The question addressed is which biaxial strain in the (001) plane gives ZrTiO4 (I-4m2) a minimum direct gap of 2.89 eV to within 0.01 eV. The answer comes from a series of r2SCAN calculations in GPAW. Structural relaxation was carried out earlier with PBE, and the relaxed structures served as input for these calculations. No runs can be made between the listed settings, which are -1.6, -0.8, 0, +0.8 and +1.6 %.

The search begins at +1.6 %, where the calculation gives 2.79 eV.

With the starting setting at the edge of what is available and its result below the target, the search can only proceed in one direction. It moves to 0 %, where the calculation returns 2.89 eV. This meets the target within the allowed tolerance, and the search ends with two runs in total.